# Finding the pressure that gives FeCoNiPt (Pmmm) its wanted mean nearest-neighbour distance

The task: find the pressure that gives FeCoNiPt (Pmmm) a mean nearest-neighbour distance of 2.593 Å, within 0.001 Å. We use MACE-MPA-0 in MACE. The available runs use 0, 1.5, 3, 4.5 and 6 GPa, and nothing lies in between.

Starting at 0 GPa, we find 2.595 Å.

The current result is too high. Since pressure usually brings the atoms closer together, the next run moves to 3 GPa, which gives 2.583 Å.

Since the results at 0 GPa and 3 GPa bracket the target, we try 1.5 GPa, which lies between them, and obtain 2.589 Å.

No available setting meets the target of 2.593 Å. The neighbouring settings 0 GPa and 1.5 GPa bracket it, yet both miss the tolerance. Of the two, 0 GPa comes closest at 2.595 Å, and a linear interpolation places the target near 0.5 GPa.